Suppose a longitudinal speed of sound of 4.389 km/s is required, within 0.100 km/s. Which of 13 crystals of space group P-4 provides it? We calculate candidates one at a time, using UPET 0.3.1 with PET-MAD-S 1.6. From earlier calculations we already have the mean nearest-neighbour distance for every candidate:

```
candidate   mean nearest-neighbour distance (Å)
MgGeSbAs                                  2.572
Sc4AlGa3N8                                1.982
NaLi3Ga4S8                                2.341
ZnSnSbAs                                  2.578
Ta3VO10                                   1.792
AlGa3In4N8                                1.993
GaCuSeS                                   2.333
Na3LiGa4S8                                2.382
CdPbAsP                                   2.611
Y4AlGa3N8                                 2.036
InCuSeS                                   2.391
AlCuSeS                                   2.325
Ta3VS10                                   2.209
```

Here we rely on earlier results for crystals of space group P-4, in which a larger mean nearest-neighbour distance mostly goes together with a lower longitudinal speed of sound. The first candidate is CdPbAsP, whose longitudinal speed of sound comes out as 3.601 km/s. To bring the value up, the next candidate has a smaller mean nearest-neighbour distance: InCuSeS (2.391 Å). It returns 4.196 km/s. From a linear estimate, the target corresponds to a mean nearest-neighbour distance near 2.320 Å. The closest remaining crystal is AlCuSeS, at 2.325 Å, and its result is 5.245 km/s. Next, a linear estimate gives a mean nearest-neighbour distance of about 2.379 Å, and Na3LiGa4S8, with 2.382 Å, is the closest candidate left. It gives 4.388 km/s. Since this crystal meets the target, the search is complete after four runs.